Using PET-OMat-S in UPET, we calculated the bulk modulus of one candidate at a time, looking among 9 crystals that contain lead for a value of 49 GPa within 3 GPa. The volume per atom of each candidate was already known from earlier calculations and is listed below.

```
candidate            volume per atom (Å³)
In2Pb (cubic Laves)                 29.55
Pb3SeS2 (P-3m1)                     28.02
Ba2Mg4Pb3Sb (P-4m2)                 31.03
Ti6GaPb (P-6m2)                     17.59
Cr3Fe3Pb2 (P-6m2)                   14.84
PbSb (rock salt)                    32.29
HgPb2Te3 (Imm2)                     34.79
Ba3Pb2O7 (I4/mmm)                   17.61
GePb4Te5 (R-3m)                     33.69
```

Earlier data on crystals that contain lead showed a larger volume per atom mostly paired with a lower bulk modulus. The next candidate was chosen with this in mind.

Starting with GePb4Te5, we found a bulk modulus of 38 GPa. The value lay below the target, so the search moved to a smaller volume per atom. For Ba2Mg4Pb3Sb, with 31.03 Å³, the calculation gave 33 GPa. For Ba2Mg4Pb3Sb, the result went the wrong way despite the rule of thumb. Clearly volume per atom was not all that mattered, and the search continued. Since the value was below the target, the search moved to a smaller volume per atom with Pb3SeS2, at 28.02 Å³, which gave 47 GPa. This crystal fell within the tolerance, so the search was complete after three runs.